We looked for a crystal among 12 crystals that contain hafnium whose Debye temperature is 573 K, with a tolerance of 9 K. Each candidate was calculated in turn with PET-OMat-S in UPET 0.3.1.

Here are the volumes per atom of all the candidates, as found in earlier calculations.

| candidate | volume per atom (Å³) |
|---|---|
| HfWSi (P3m1) | 17.98 |
| Hf2TiV2N5 (Immm) | 10.30 |
| ZrHfNiP (P2_1/m) | 16.46 |
| HfCoNiSi2 (P4/nmm) | 13.45 |
| Zr4Hf3N7 (C2/m) | 11.93 |
| HfTaNbC3 (Imm2) | 11.68 |
| Hf2Nb2RuN5 (R3m) | 11.04 |
| ZrHfNbNiSi4 (P1) | 15.74 |
| HfAlSiC (R3m) | 14.49 |
| HfNbCN (I4_1md) | 11.68 |
| ZrHf2MoO8 (P2) | 14.11 |
| Hf2TiSiO8 (I-4m2) | 11.66 |

Among crystals that contain hafnium, earlier results show that a lower Debye temperature is mostly found where the volume per atom is larger. This guided our choice.

First we calculated HfAlSiC: 364 K. That falls short of the target. Moving to a smaller volume per atom, we tried Hf2TiV2N5 at 10.30 Å³, which gives 579 K. Hf2TiV2N5 gives 579 K, which meets the target. Altogether this took two runs.